Sought is the thickness of a hydrogen-capped film with (10-10) faces at which Si3Sn (P-3m1) has a minimum direct gap of 1.1 eV (within 0.1 eV). Calculations with PBE in VASP 6.6.1 are used for this. The runs are restricted to 3.5, 7, 10.5 and 14 Å.

The search is started at 7 Å, where 0.6 eV results.
This lies below the target. To see which way to go, a second run is made at 14 Å, which gives 0.3 eV.
The search is turned around to 3.5 Å, on the other side. This gives 1.1 eV.
This result is accepted, as it falls within the tolerance of the target. The search required three runs.